Search among crystals that contain molybdenum for a wanted maximum zone-centre phonon frequency without LO shift

This search went through 12 crystals that contain molybdenum to find one with a maximum zone-centre phonon frequency without LO shift of 697.2 cm⁻¹, within 20.0 cm⁻¹, with the maximum zone-centre phonon frequency without LO shift obtained for each candidate in turn from PBEsol calculations in the unnamed code. Before the search, the mean atomic mass of every candidate was already known. The values are listed here.

| candidate | structure | mean atomic mass (u) |
|---|---|---|
| NbW2Mo | Pmmm | 139.1 |
| TiMoSi | Fmmm | 57.3 |
| NbMo | CsCl type | 94.4 |
| Ta5W4Mo | P4/mmm | 173.6 |
| Zr2TiMoN4 | P3m1 | 47.8 |
| TiAl2Mo | I4/mmm | 49.4 |
| NbMoSi4 | P4/mmm | 50.2 |
| WMoGe | R3m | 117.5 |
| WMo7N8 | P-6m2 | 60.5 |
| HfNbMoC | P-6m2 | 94.8 |
| VMoN2 | Pnnm | 43.7 |
| ZrMo3N4 | P-3m1 | 54.4 |

The choice of the next candidate followed earlier results for crystals that contain molybdenum, in which a higher mean atomic mass was mostly accompanied by a lower maximum zone-centre phonon frequency without LO shift. The search began with NbMo. Its maximum zone-centre phonon frequency without LO shift was calculated as 256.6 cm⁻¹. Because the last result was too low, VMoN2, with a lower mean atomic mass of 43.7 u, was calculated next and gave 707.1 cm⁻¹. This was the crystal we had been looking for, and the search ended there.